The question is which of 10 films that contain oxygen has an ionisation energy of 6.892 eV, within 0.080 eV. The ionisation energy is calculated with PBE in GPAW with local orbitals, one candidate at a time.

For each candidate, the band gap is known from previous calculations:

| candidate | crystal structure | film | band gap (eV) |
|---|---|---|---|
| Hf2SeO3(100) | – | 10 Å, Se at the surface | 0.3 |
| GeO2(001) | P4_12_12 | 7.3 Å | 2.2 |
| TaAlO4(001) | C2/m | 6.2 Å | 4.1 |
| TiGe2O6(001) | C2 | 17.6 Å | 3.8 |
| AgIO4(110) | I-42m | 3.7 Å | 1.3 |
| ScPO4(110) | I4_1/amd | 4.7 Å | 3.9 |
| SiGeO4(110) | I4_1md | 4.4 Å | 3.0 |
| CdMoSnO6(11-20) | P312 | 5.3 Å | 2.4 |
| SiO2(100) | rutile | 10.6 Å | 4.5 |
| NbNO(110) | I4_1md | 5.6 Å | 1.7 |

Earlier results for films that contain oxygen show that those with a larger band gap mostly have a higher ionisation energy. I used this to choose the candidates.

First candidate: TiGe2O6(001), giving 8.088 eV.

That is too high, so the next candidate has a smaller band gap: GeO2(001), at 2.2 eV. It gives 7.803 eV.

Above the target. AgIO4(110) has a smaller band gap, 1.3 eV, and gives 6.837 eV.

This is the crystal I was looking for, so the search ends here.